## Finding a given mean nearest-neighbour distance among crystals of three elements

Task: find which of 14 crystals of three elements has a mean nearest-neighbour distance of 2.708 Å, within 0.040 Å. Mean nearest-neighbour distance calculated one candidate at a time with PBEsol in VASP. Table of candidates with mean atomic mass, known in advance:

```
candidate  structure  mean atomic mass (u)
InPt2Ir       P4/mmm                174.30
InCu7O4         P2/m                 51.97
Al2AsN         F-43m                 35.72
NbWMo2            Pm                117.16
ZrNbO4          Pmmm                 41.35
Ag2Au3Pt5         P1                178.21
Al2In3As5      I-4m2                 77.30
Mg3Zn4O7          Cm                 31.89
ZrSi2N4       P2_1/m                 29.06
LaAg3B2       P6/mmm                 80.69
InSiP            R3m                 57.96
TaMoC2          Pmm2                 75.23
Ti2Al3Ru       I-4m2                 46.29
GaAuSn          I4mm                128.47
```

Previous results for crystals of three elements: higher mean atomic mass, mostly larger mean nearest-neighbour distance. Used to order the candidates. Run 1, Ag2Au3Pt5: mean nearest-neighbour distance 2.775 Å. Above target, so lower mean atomic mass next: InPt2Ir, mean atomic mass 174.30 u, gives 2.776 Å. InPt2Ir moved the result away from the target, against the rule of thumb. Mean atomic mass does not decide alone. Search continues. Since the value is too high, we pick a candidate with a lower mean atomic mass. That is GaAuSn, at 128.47 u, which yields 2.853 Å. Against the heuristic: GaAuSn is further from the target. Mean atomic mass is not all that counts. Continuing. Since the value is too high, the next candidate has a lower mean atomic mass. That is NbWMo2, with 117.16 u. Its result is 2.730 Å. This is the crystal sought. Search closed.